The minimum direct gap of ZrSiO4 (I4_1/amd) as a function of biaxial strain in the (001) plane

We searched for the biaxial strain in the (001) plane that brings the minimum direct gap of ZrSiO4 (I4_1/amd) to 5.306 eV within 0.020 eV, calculating each setting with r2SCAN in the unnamed code. The available runs are restricted to -1, 0, +1 and +2 %, and intermediate settings were not computed.

At 0 %, the starting point, the result is 5.460 eV. As the result is too high and the direction is not yet known, a second run at +2 % followed, giving 5.162 eV. A straight line through the last two runs reaches the target at about +1.0 %. The nearest available setting is +1 %, which gives 5.308 eV. This is within the tolerance, which ends the search after three runs.